**Tuning the volume per atom of MgZn3O4 (P3m1) through the biaxial strain in the (0001) plane**

We want the volume per atom of MgZn3O4 (P3m1) to equal 11.656 Å³, within 0.010 Å³. The setting we vary is the biaxial strain in the (0001) plane. Each run is a rigid-ion Morse calculation in LAMMPS 22 Jul 2025. Keep in mind that only a few settings are available. They are -2, -1, 0, +1 and +2 %.

Our starting point is -2 %. There the calculation gives 11.559 Å³.

The current value is too low. Here the physics helps, since stretching a crystal usually gives it more volume. The next setting is therefore -1 %. It gives 11.655 Å³.

We have hit the target within the tolerance. The search is over.